Searching crystals that contain gallium for a target mean nearest-neighbour distance

The task is to find which of 12 crystals that contain gallium has a mean nearest-neighbour distance of 2.257 Å, within 0.020 Å. The mean nearest-neighbour distance is calculated for one candidate at a time, with r2SCAN in the unnamed code.

For all candidates, the mean atomic mass is known in advance. The values follow.

| candidate | structure | mean atomic mass (u) |
|---|---|---|
| GaRu | CsCl type | 85.40 |
| YSc2GaN4 | R3m | 38.07 |
| AlGaIn2O6 | P-6m2 | 42.23 |
| CaLiGa | P-6m2 | 38.91 |
| Ga6SbAs2P3 | C2 | 65.24 |
| Ga6Sb3AsP2 | Pmm2 | 76.71 |
| AlGa4P5 | R3m | 46.07 |
| Ga6SbAs3P2 | P3m1 | 68.90 |
| GaIn5As3P3 | P31m | 80.13 |
| Al4Ga2As3P2N | Cm | 45.67 |
| ScGaN2 | R-3m | 35.67 |
| Sc3GaN4 | P-43m | 32.58 |

Among crystals that contain gallium, a higher mean atomic mass mostly goes with a larger mean nearest-neighbour distance. Earlier results show this. The choice of candidate follows from it. The first candidate is GaIn5As3P3. Its mean nearest-neighbour distance comes out at 2.516 Å. That is too high. The next candidate has a lower mean atomic mass. It is Ga6SbAs3P2, with a mean atomic mass of 68.90 u. It gives 2.429 Å. Linear estimate: the target lies at a mean atomic mass of about 46.70 u. Among those left, AlGa4P5 is closest, with 46.07 u. It gives 2.362 Å. Too high. The next pick is YSc2GaN4, whose mean atomic mass is lower, at 38.07 u. The result is 2.245 Å. It matches the target of 2.257 Å. The search stops after four runs.